For Si (diamond), I searched for the biaxial strain in the (001) plane that sets its minimum direct gap to 3.056 eV, within 0.006 eV, using G0W0@PBE in VASP 6.6.1. I used crystal structures that had already been relaxed with PBEsol. The settings available to me were limited to -2.25, -1.5, -0.75 and 0 %.

At −1.5 %, the result is 3.097 eV. That is too high, and one run does not tell me which way to go, so I tried 0 % next. It gives 3.181 eV.

A straight line through the last two runs reaches the target at about −2.23 %. The nearest setting available is −2.25 %, and it gives 3.057 eV. That is close enough to the target of 3.056 eV, so the search ends after three runs.